Aim: to find the pressure at which the minimum direct gap of Si3N4 (P6_3/m) reaches 4.51 eV, within 0.01 eV. Method: PBEsol calculations in the unnamed plane-wave code. Calculations can be carried out at the following settings only: 0, 3, 6 and 9 GPa.

First setting: 0 GPa. Result: 4.39 eV. Since the result at the extreme setting was already too low, the search continues on the one remaining side with 3 GPa, which gives 4.43 eV. Estimate (straight line through the last two runs): about 9.0 GPa. Next run at 9 GPa, nearest available. Result: 4.51 eV. That lies within the tolerance, and no further runs are needed.